The aim is to find the biaxial strain in the (0001) plane at which Ga3SbAsP (P3m1) has a strain normal to the plane of 0.352 %, to within 0.070 %. The runs use LDA in CP2K 2026.2. The settings available for the runs are -1.5, -0.75, +0.75 and +1.5 %, and no others.

At +1.5 %, the first result is -0.682 %. The current value is too low. From physics, a crystal that is stretched in a plane usually gets thinner across it. That points us to +0.75 %, and the run gives -0.345 %. Following a straight line through the two latest results, the target should lie near -0.80 %. The run at -0.75 %, the nearest setting, gives 0.352 %. The result matches the target within the tolerance, so we stop here.